### Search for a target volume per atom among crystals of space group P4/mmm

From a set of 14 crystals of space group P4/mmm, a crystal with a volume per atom of 24.73 Å³, within 0.70 Å³, is to be found. For this, MACE-MPA-0 calculations in MACE are carried out on one candidate after another.

For all candidates, the mean atomic mass is available beforehand, as listed below.

\begin{tabular}{lr}
\hline
candidate & mean atomic mass (u) \\
\hline
Na2ScTa2O8 & 45 \\
HfNbCN & 74 \\
MgCdO2 & 42 \\
Ti4CuPd & 60 \\
LaSn2Pb & 146 \\
NaNb2AlO6 & 33 \\
MnFe2Pd9 & 94 \\
ZrTiC2 & 41 \\
V2CN & 32 \\
Ti6AlGaC2 & 41 \\
CdCoO2 & 51 \\
Ge2TeSe & 88 \\
Sn2TeS & 99 \\
ZrHgSeO2 & 81 \\
\hline
\end{tabular}

Among crystals of space group P4/mmm, earlier results indicate that a higher mean atomic mass mostly goes with a larger volume per atom. The search uses this as a guide.

1. The search starts with CdCoO2, for which the calculation gives 12.11 Å³.
2. To bring the result up, a candidate with a higher mean atomic mass is needed. The next calculation is for Sn2TeS, with a mean atomic mass of 99 u, and gives 29.13 Å³.
3. From the last two results, a straight line gives a mean atomic mass of about 87 u as the estimate for the target. The candidate closest to it among those remaining is Ge2TeSe (88 u), for which the calculation gives 24.87 Å³.

This lies within the tolerance, and the crystal is accordingly the one being looked for.